At which strain along [001] under uniaxial stress does Sr2NbRuO6 (P4/mmm) attain a transverse strain of 0.6 %, within 0.1 %? The question was addressed by a series of SevenNet-0 calculations in SevenNet. The runs are restricted to the settings -2, -1, +1 and +2 %.

Starting at +2 % gave -0.5 %. It is known that a crystal that is stretched in one direction usually shrinks across it. Because the current value is too low, -1 % was chosen next, and it yielded 0.3 %.

Joining the last two results by a straight line puts the target at roughly -2.1 %. At -2 %, the nearest available setting, the result was 0.6 %. This lies within the tolerance, and the search was completed.